**Screening crystals that contain gallium by band gap**

Search among 13 crystals that contain gallium for a band gap of 2.394 eV within 0.200 eV, calculating one candidate at a time with mBJ in VASP. Before these runs, each structure was relaxed with PBE. The candidates, with mean atomic mass as already known:

```
candidate,structure,mean atomic mass (u)
Zn2Al3GaO8,Cm,29.24
GaInO3,Pna2_1,46.51
YAlGa2N4,Pm,38.92
AlGaIn2Se6,Cm,80.02
Ga2In3As2P3,Cm,72.67
LuScAlGaO6,Cm,41.26
GaIn2BiO6,R3,60.43
YGaO3,C2/m,41.33
GaInO3,P6_3/mmc,46.51
GaCuO2,P6_3/mmc,41.32
ScGaS3,R3c,42.17
Al2Ga2AsP3,Pm,45.16
GaIn5N6,P3m1,60.66
```

The choice is guided by earlier results for crystals that contain gallium: where the mean atomic mass is higher, the band gap is mostly smaller.

The first candidate, Zn2Al3GaO8, gives 3.757 eV. To bring the result down, ScGaS3 was tried, having a higher mean atomic mass of 42.17 u. It gives 2.209 eV. That meets the target. The search ends with this crystal after two runs.